## Tuning the mean nearest-neighbour distance of Mg6SbPN2 (P4/mmm): a search over strain along [110] under uniaxial stress

The mean nearest-neighbour distance of Mg6SbPN2 (P4/mmm) is calculated at several values of strain along [110] under uniaxial stress with SevenNet-0 in SevenNet 0.13.0, until it reaches 2.3005 Å to within 0.0010 Å. Results can only be obtained for -3.6, -2.4, -1.2 and 0 %.

The initial calculation, at 0 %, returns 2.3045 Å. At this stage the result is too high. It is known that stretching a crystal usually moves its atoms apart, so the search moved to -2.4 %, which gave 2.2944 Å. A linear estimate from the last two runs puts the target at roughly -1.0 %. The closest setting available is -1.2 %, and it gives 2.3007 Å. That is close enough to the target of 2.3005 Å, and the search stops after three runs.